**Finding a crystal with a target minimum direct gap among crystals of space group C2/m**

The task is to find which of 11 crystals of space group C2/m has a minimum direct gap of 0.81 eV, within 0.10 eV. The minimum direct gap is calculated for one candidate at a time with r2SCAN+D3(BJ) in VASP 6.6.1. The crystal structures were relaxed beforehand with PBE+D3(BJ), a different method from the one used for these values. For every candidate, the mean atomic mass is known beforehand and given below.

```
candidate     mean atomic mass (u)
AgBiCl4                         76
CaCdBr4                         79
Bi2Sb4Te3Se6                   117
InTe                           121
Sb2S3                           68
ZnCd2Cl6                        56
InS                             73
CdPTe3                         105
ZnPS3                           39
InSe                            97
Bi4Se3S3                       117
```

In earlier results for crystals of space group C2/m, the minimum direct gap has mostly been smaller where the mean atomic mass is higher, so the mean atomic mass serves as a guide for picking candidates.

The first candidate is Bi2Sb4Te3Se6, and its minimum direct gap comes out as 0.51 eV. That is too low, so the next candidate has a lower mean atomic mass: CdPTe3, with 105 u. It gives 0.79 eV. This is the crystal the search was looking for.